For Ba3ZrTi2O9 (Pmm2), the band gap should reach 2.13 eV, give or take 0.01 eV. The setting varied is the pressure, and each run uses PBE in CP2K. Runs are available only at the following settings: 0, 4, 8 and 16 GPa.

The first run, at 0 GPa, gives 2.03 eV.

Since the first value, taken at one end of the available settings, was too low, the remaining candidates all lie on a single side. Next comes 4 GPa, and it gives 2.07 eV.

A linear estimate based on the last two runs suggests 10.0 GPa. Since 8 GPa is the nearest setting available, that is where the next run goes. It gives 2.10 eV.

The last step went the right way but not far enough, so the next run goes further, to 16 GPa. It gives 2.17 eV.

Here the search runs out of settings. The result for 8 GPa and the result for 16 GPa sit on either side of 2.13 eV, but neither is within the tolerance. Of the two, 8 GPa comes closest with 2.10 eV. Joining the two results with a straight line reaches 2.13 eV near 11.4 GPa.